This section locates the pressure at which the calculated mean nearest-neighbour distance of V2O5 (I4/mmm) equals 1.799 Å, within 0.002 Å. All runs use PET-OMat-S in UPET. The accessible settings are restricted to 0, 2.5, 5 and 10 GPa.

The search begins at 0 GPa, with a result of 1.810 Å.

5 GPa is chosen next because the value is too high and pressure usually brings the atoms closer together. This run gives 1.789 Å.

A straight line through the last two runs reaches the target at about 2.6 GPa. The nearest available setting, 2.5 GPa, gives 1.799 Å.

The search is complete after three runs, since this value matches the target within the tolerance.